## Volume per atom of K2FeCoSe4 (C2) as a function of biaxial strain in the (001) plane

This entry determines the biaxial strain in the (001) plane at which the volume per atom of K2FeCoSe4 (C2) reaches 26.4 Å³, within 0.1 Å³, using PBE calculations in VASP. The data cover the settings -2.4, -1.2, 0, +1.2 and +2.4 % and no others.

Starting at +2.4 % yields 28.5 Å³. It is known that stretching a crystal usually gives it more volume. With the current value too high, the next run uses +1.2 % and yields 28.0 Å³. Drawing a straight line through the two latest results puts the target near -2.6 %. At -2.4 %, the nearest setting, the result is 26.4 Å³. That result meets the target of 26.4 Å³ within the tolerance, so no further runs are needed.